## Screening crystals that contain oxygen for a given density

The aim is to find, among 14 crystals that contain oxygen, one with a density of 5.934 g/cm³, within 0.100 g/cm³. Candidates are calculated one after the other with MACE-MPA-0 in MACE 0.3.16. The candidates and their known mean atomic masses:

| candidate | mean atomic mass (u) |
|---|---|
| KTaO3 (R-3) | 53.6 |
| Mg2ZrHfO6 (P4/mmm) | 41.4 |
| Zr2TiGeO8 (C222) | 35.9 |
| LuInO3 (I4/mcm) | 67.6 |
| MgSnBi2O6 (Cm) | 65.7 |
| BaHfSO2 (P4/mmm) | 76.0 |
| HfGa4Si2GeO14 (Cm) | 36.8 |
| FeCuP2O7 (C2) | 26.7 |
| HfTiN2O (I4mm) | 54.1 |
| TaNbAg2O6 (R-3) | 58.6 |
| MgCo4O8 (R3m) | 29.8 |
| La2Ti2SeO5 (P4/mmm) | 53.3 |
| SrTiAl2O6 (I-42m) | 28.5 |
| Zr3NbO8 (Pmmm) | 41.2 |

The choice of the next candidate follows a trend from earlier results for crystals that contain oxygen: where the mean atomic mass is higher, the density is mostly higher as well.

For FeCuP2O7, the first candidate, the density is 3.854 g/cm³. This is too low, so the next candidate has a higher mean atomic mass: La2Ti2SeO5, with 53.3 u. It gives 5.996 g/cm³. This matches 5.934 g/cm³ within the tolerance. The search ends here.